Using VASP 6.6.1 at the PBEsol level, we search for the biaxial strain in the (001) plane that brings the volume per atom of GeSn (Pmna) to 28.56 Å³ within 0.02 Å³. Within this study, simulations are restricted to -0.5, 0, +0.5 and +1 %.

A first calculation at 0 % returns 28.42 Å³.

At this stage the result is too low. It is known that stretching a crystal usually gives it more volume. The search therefore moves to +1 %, which yields 28.71 Å³.

Next comes +0.5 %, the setting closest to the linear estimate of about +0.48 %. It gives 28.57 Å³.

The result agrees with the target of 28.56 Å³ within the tolerance, and the search is complete.